Biaxial strain in the (0001) plane and the volume per atom of WTeS (R3m)

Target: a volume per atom of 21.513 Å³ for WTeS (R3m), within 0.020 Å³. Variable: biaxial strain in the (0001) plane. Method: optB88-vdW in VASP 6.6.1. The set of possible settings is fixed. It consists of -1.5, -1, -0.5 and 0 %.

The first run is at 0 %. It gives 21.961 Å³. Because stretching a crystal usually gives it more volume and the current value is too high, the next setting to try is −0.5 %. This yields 21.812 Å³. The last two runs define a straight line. It hits the target near −1.50 %. The run at −1.5 %, the nearest setting, gives 21.514 Å³. The target was 21.513 Å³. This result is within the tolerance, so the search ends.